# Tuning the band gap of Sc2AlGaO6 (P-6m2) by pressure

For Sc2AlGaO6 (P-6m2), the pressure is sought at which the band gap equals 3.562 eV to within 0.020 eV. The calculations employ LDA and were run in VASP. It should be noted that results can be obtained only at 0, 4, 8, 12 and 16 GPa.

The initial run was made at 12 GPa and produced 3.676 eV. The result lies above the target. Since one run alone does not indicate the direction of change, a further calculation was performed at 4 GPa. It gave 3.451 eV. A straight line through the last two runs reaches the target at about 7.9 GPa. The nearest available setting is 8 GPa, which gave 3.568 eV. This value agrees with the target of 3.562 eV within the tolerance, and the search ends here.